Among 13 crystals that contain barium, a crystal is sought whose band gap is 1.51 eV ± 0.10 eV. Candidates are calculated one by one with PBEsol in GPAW. Before the calculations reported here, each structure was relaxed using r2SCAN.

The following table gives the known mean atomic mass of all candidates.

```
candidate     structure  mean atomic mass (u)
BaPbS2           P2_1/c                102.16
BaO2             I4/mmm                 56.44
BaMgI2F2             Cm                 75.57
BaPt5            P6/mmm                185.46
BaCaSn2O6        P4/mmm                 51.08
BaMgBr2F2            Cm                 59.91
BaC2             I4/mmm                 53.78
BaSbH               R3m                 86.70
BaSnB2O6            R-3                 37.37
BaAu5            P6/mmm                187.03
BaCaTi2O6        P4/mmm                 36.91
Ba2SrHfTi2O9       Cmmm                 52.03
BaLaTiAlO6        F-43m                 44.71
```

Earlier results for crystals that contain barium show that those with a higher mean atomic mass mostly have a smaller band gap. This guides the choice of the next candidate.

The first run, on Ba2SrHfTi2O9, yields 2.00 eV. Too high. Next: BaMgBr2F2, with a higher mean atomic mass (59.91 u). Result: 4.01 eV. The result for BaMgBr2F2 does not follow the rule of thumb and moves away from the target. The mean atomic mass alone does not govern the outcome. The search continues. Since the value lies above the target, BaPt5 is chosen for its higher mean atomic mass of 185.46 u. It yields 0.00 eV. Too low. Next: BaPbS2, with a lower mean atomic mass (102.16 u). Result: 1.53 eV. With this result the crystal matches the target of 1.51 eV within the tolerance, and the search stops.